The target is a band gap of 4.638 eV, with a tolerance of 0.200 eV, and the candidates are 11 crystals that contain yttrium. Their band gap is calculated individually with SCAN in VASP 6.6.1. From earlier calculations, the mean nearest-neighbour distance of the candidates is as follows.

| candidate | mean nearest-neighbour distance (Å) |
|---|---|
| La2YAlO6 (P-6m2) | 2.11 |
| LaLuY2O6 (Pm) | 2.26 |
| Y2AsP (P4/mmm) | 2.87 |
| YRuBi (half-Heusler) | 2.86 |
| LuYO3 (P2/m) | 2.23 |
| YS (rock salt) | 2.76 |
| Y2Pt2GeSn (P-4m2) | 2.80 |
| YAlO3 (P3m1) | 1.95 |
| YPtSb (half-Heusler) | 2.83 |
| YScAlInO6 (R3) | 2.00 |
| Y2MgAu2Sn (P3m1) | 2.82 |

Among crystals that contain yttrium, a larger mean nearest-neighbour distance has mostly gone with a smaller band gap in earlier results, and the choice is made accordingly. For Y2MgAu2Sn, the first candidate, the calculation gives 0.000 eV. Being below the target, the result points to a crystal with a smaller mean nearest-neighbour distance. For YScAlInO6, with 2.00 Å, the calculation gives 4.449 eV. This crystal is therefore the one sought, and the search ends.